Finding the biaxial strain in the (0001) plane at which MgGaInO4 (R3m) reaches a target strain normal to the plane

For MgGaInO4 (R3m), which biaxial strain in the (0001) plane brings the strain normal to the plane to 0.7 %? We accept a result within 0.1 %. Calculations are done with PET-OMAD-S+D3(BJ), using UPET. Only -1.6, -0.8, +0.8 and +1.6 % can be used as settings.

Starting at -1.6 % gives 1.5 %. So far the value is too high. Physics helps here: a crystal that is stretched in a plane usually gets thinner across it. The next run therefore uses +0.8 % and gives -0.7 %. A straight line through the last two runs reaches the target at about -0.73 %. The nearest available setting is -0.8 %. It gives 0.7 %. That is close enough to 0.7 %. We stop here.